## Finding the pressure that gives Ga2TeS (P4/mmm) a target volume per atom

At which pressure does the volume per atom of Ga2TeS (P4/mmm) reach 20.6 Å³, within 0.1 Å³? You answer this with LDA calculations in CP2K 2026.2. You can run the calculation only at 0, 1, 2, 3 and 4 GPa.

The search begins at 0 GPa, which gives 20.9 Å³. The current value is too high. From physics we know that pressure lowers the volume per atom, so 1 GPa is the sensible next choice. It yields 20.6 Å³. That meets the target within the tolerance. The search ends here, after two runs.